## Matching a target defect formation energy within aluminium vacancies in crystals that contain antimony

Question: which of the 15 aluminium vacancies in crystals that contain antimony reaches a defect formation energy of 2.68 eV, within 0.06 eV? It is answered by calculating one candidate at a time with PET-OMat-S in UPET.

Earlier calculations give the following values of outward shift of the neighbours for the candidates.

| candidate | crystal structure | defect | mean outward shift of neighbours (Å) |
|---|---|---|---|
| Al6SbAs3P2 | Cm | Al vacancy (site 1 of 4), cell of 35 atoms | 0.0 |
| Al4Sb3P | P-42m | Al vacancy, −1% biaxial strain in the (001) plane, cell of 31 atoms | -0.3 |
| AlInSbP | Pmm2 | Al vacancy, cell of 31 atoms | -0.2 |
| Al3Sb2As | P3m1 | Al vacancy (site 4 of 6), cell of 35 atoms | -0.3 |
| Al6Sb3AsP2 | Pmm2 | Al vacancy (site 6 of 6), cell of 47 atoms | -0.2 |
| AlIn2Sb3 | P3m1 | Al vacancy, cell of 23 atoms | -0.2 |
| Al2GaSb3 | Cm | Al vacancy (site 1 of 3), cell of 35 atoms | -0.3 |
| ScAlSb2 | R3m | Al vacancy, cell of 27 atoms | -0.1 |
| AlIn2SbAs2 | Imm2 | Al vacancy, cell of 29 atoms | -0.3 |
| Al3Ga2Sb4P | R3m | Al vacancy (next to 4 Sb), cell of 29 atoms | -0.3 |
| Al6Sb2As3P | Cm | Al vacancy (site 2 of 6), cell of 35 atoms | -0.3 |
| Al3GaSbAs2P | Amm2 | Al vacancy (next to 2 As, 1 P and 1 Sb), cell of 31 atoms | -0.3 |
| Al4InSb5 | R3m | Al vacancy (site 4 of 4), cell of 29 atoms | -0.5 |
| Al6InSb7 | R3m | Al vacancy (site 6 of 6), cell of 41 atoms | -0.2 |
| Al3In2SbAs4 | Cm | Al vacancy (site 1 of 3), cell of 29 atoms | -0.5 |

Guide for the choice: in earlier results for aluminium vacancies in crystals that contain antimony, the defect formation energy is mostly higher where the outward shift of the neighbours is larger.

For the Al vacancy in AlIn2Sb3, the first candidate, the calculation gives 2.07 eV. The result lies below the target, so the Al vacancy in ScAlSb2, whose outward shift of the neighbours is larger at -0.1 Å, is tried. It gives 2.65 eV. This is the crystal that was looked for, so the search ends here.